This workflow searches for the pressure that brings the band gap of Zr2HfO6 (I4/mmm) to 3.43 eV (tolerance 0.01 eV). Each run is a PBE calculation in SIESTA. Before these calculations, all structures had been relaxed with PBEsol. The workflow supports runs at the following settings only: 0, 3, 6 and 12 GPa.

We start at 12 GPa, which gives 3.51 eV. The first run used a setting at the end of the available range, and its result was too high. Only settings on one side therefore remain, and the next to try is 3 GPa, which gives 3.43 eV. With this value inside the tolerance, the workflow finishes.